### Locating a target energy above the bulk within sheets that contain molybdenum

The energy above the bulk of 11 sheets that contain molybdenum is computed candidate by candidate at the PET-OMat-S+D3(BJ) level in UPET until a value of 0.51 J/m² within 0.01 J/m² is obtained. The mean nearest-neighbour distance of each candidate, as known from earlier calculations, is listed in the following table.

| candidate | form | mean nearest-neighbour distance (Å) |
|---|---|---|
| MoSe2 | 3 layers | 2.5266 |
| Mo3TeSeS4 | 3 layers | 2.4439 |
| WMoTe3S | 3 layers | 2.5644 |
| WMoTeS3 | 2 layers | 2.4522 |
| Mo3SeS5 | single layer | 2.4121 |
| Mo2TeSeS2 | single layer | 2.4771 |
| Mo2TeS3 | single layer | 2.4502 |
| W3MoSeS7 | 2 layers | 2.4147 |
| CdMoTeO6 | single layer | 1.8733 |
| W2MoSeS5 | single layer | 2.4183 |
| WMoTe4 | 3 layers | 2.7188 |

For sheets that contain molybdenum, it is known from earlier results that the energy above the bulk is mostly higher where the mean nearest-neighbour distance is larger. This relation is applied when candidates are chosen. The search begins with Mo2TeS3, for which an energy above the bulk of 0.54 J/m² is calculated. The value exceeds the target, so a candidate with a smaller mean nearest-neighbour distance is chosen. For Mo3SeS5 (2.4121 Å), 0.50 J/m² is obtained. This crystal is therefore the one sought, and the search was ended after two runs.